## Dependence of the minimum direct gap of NaZn2TlF6 (Pmm2) on pressure

Problem: find the pressure at which the minimum direct gap of NaZn2TlF6 (Pmm2) reaches 4.27 eV within 0.01 eV. The minimum direct gap is calculated with PBEsol in Quantum ESPRESSO. Runs can be performed at 0, 2.5, 5 and 7.5 GPa, and at no other setting.

At 0 GPa the calculation yields 4.30 eV.

With 5 GPa, the next run gives 4.27 eV. This setting was chosen because the first run, made at the outermost available setting, gave a value above the target, which leaves settings on one side only. With this result the target of 4.27 eV is reached within the tolerance, and the search stops.